**A target bulk modulus among crystals with the rock-salt structure**

This section searches 9 crystals with the rock-salt structure for a bulk modulus of 96.6 GPa, with a tolerance of 5.0 GPa. Each candidate is calculated in turn with PBEsol using VASP 6.6.1. Earlier calculations provide the mean nearest-neighbour distance for all candidates. These values are collected below.

```
candidate  mean nearest-neighbour distance (Å)
KF                                       2.655
ZrS                                      2.584
GeSb                                     2.867
BeSe                                     2.437
KCl                                      3.124
CoH                                      1.824
CsH                                      3.131
TlCl                                     3.165
ScSb                                     2.904
```

Within crystals with the rock-salt structure, earlier results link a larger mean nearest-neighbour distance to a smaller value of bulk modulus in most cases. The candidates are chosen accordingly.

The calculation for KCl, taken first, yields 18.6 GPa. Because the result is too low, KF is calculated next. Its mean nearest-neighbour distance of 2.655 Å is smaller, and it yields 33.9 GPa. This result is too low, so the next candidate has a smaller mean nearest-neighbour distance: BeSe, with 2.437 Å. It gives 94.3 GPa. This crystal fulfils the condition, which concludes the search.